**Biaxial strain in the (0001) plane as a means of setting the density of AlGaIn2O6 (R3)**

The question addressed here is what biaxial strain in the (0001) plane gives AlGaIn2O6 (R3) a density of 6.16 g/cm³, within 0.01 g/cm³. It is answered by a sequence of SevenNet-0 calculations in SevenNet. Calculations are available only at the following settings: 0, +0.8, +1.6 and +2.4 %.

The first run, at 0 %, gives 6.34 g/cm³. So far the result is too high. It is known that stretching a crystal usually lowers its density. The search therefore moves to +1.6 %, which yields 6.22 g/cm³. The straight line defined by the last two runs meets the target at approximately +2.40 %. The next run is therefore made at +2.4 %, the nearest available setting, giving 6.16 g/cm³. This value meets the target of 6.16 g/cm³ within the tolerance, which concludes the search.